We look for a crystal among 17 crystals of space group Immm with a mean nearest-neighbour distance of 3.094 Å, to within 0.030 Å. Each run covers one candidate, with PBEsol in VASP 6.6.1.

Known mean atomic masses of the candidates:

\begin{tabular}{lr}
\hline
candidate & mean atomic mass (u) \\
\hline
MgPb2Se2S & 104.8 \\
Al2Cu & 39.2 \\
Cd2CuO3 & 56.1 \\
Ta2NbC3 & 81.8 \\
Ca2Mg2CdO5 & 32.1 \\
Sr2CaF6 & 36.6 \\
NbVSn2O8 & 42.4 \\
Co4Rh & 67.7 \\
Li2PdO2 & 30.5 \\
Ti2TaC3 & 52.1 \\
ZrTi2N3 & 38.2 \\
Na2PtS2 & 61.0 \\
CuAg3Sn2 & 104.1 \\
ZrHf4N5 & 87.5 \\
TaNb2N3 & 68.1 \\
Sc2AlN3 & 26.5 \\
Sb2Te3 & 125.3 \\
\hline
\end{tabular}

In earlier results for crystals of space group Immm, the mean nearest-neighbour distance is mostly larger where the mean atomic mass is higher. This is used to pick candidates.

The first calculation, for Na2PtS2, gives 2.594 Å. Below target. The next candidate, MgPb2Se2S, has a higher mean atomic mass of 104.8 u and gives 2.791 Å. Too low. We move to a higher mean atomic mass and take Sb2Te3 (125.3 u), which gives 3.074 Å. This is the crystal that was looked for, and the search ends.